Among 11 films that contain silicon, the workflow searches for one with a surface energy of 1.91 J/m² within 0.03 J/m². The surface energy is obtained from PBEsol calculations in GPAW, one candidate at a time.

Earlier calculations provide the mean nearest-neighbour distance for every candidate, as shown in the following table.

\begin{tabular}{lrrr}
\hline
candidate & crystal structure & film & mean nearest-neighbour distance (Å) \\
\hline
VWSi2Ge2(110) & P4/mmm & 4.6 Å & 2.5222 \\
SiPbC2(11-20) & R3m & 10.2 Å & 1.9539 \\
ZrTiSi4(001) & P2/c & 6.4 Å & 2.4630 \\
CoSi2(111) & fluorite & 15.3 Å & 2.2942 \\
TiIrSi2(010) & P2\_1/m & 6.0 Å & 2.4101 \\
HfSiO4(010) & Cmmm & 9.8 Å & 1.8604 \\
VSi2(0001) & P6\_222 & 4.2 Å & 2.4341 \\
Ta3Si2Ge4(001) & C222 & 6.7 Å & 2.6296 \\
CoMoSi(110) & half-Heusler & 9.7 Å & 2.3149 \\
SnSiO4(110) & C222\_1 & 5.1 Å & 1.7138 \\
TaSi2C3(11-20) & P3m1 & 8.5 Å & 1.8020 \\
\hline
\end{tabular}

Among films that contain silicon, a larger mean nearest-neighbour distance has mostly gone with a higher surface energy in earlier results. This trend guides the choice of candidates.

The first calculation is for Ta3Si2Ge4(001). Its surface energy comes out as 2.04 J/m².

The last result exceeds the target, so VWSi2Ge2(110) is calculated next, with a smaller mean nearest-neighbour distance of 2.5222 Å. It gives 1.92 J/m².

This value matches 1.91 J/m² within the tolerance, so this crystal is the one that was looked for.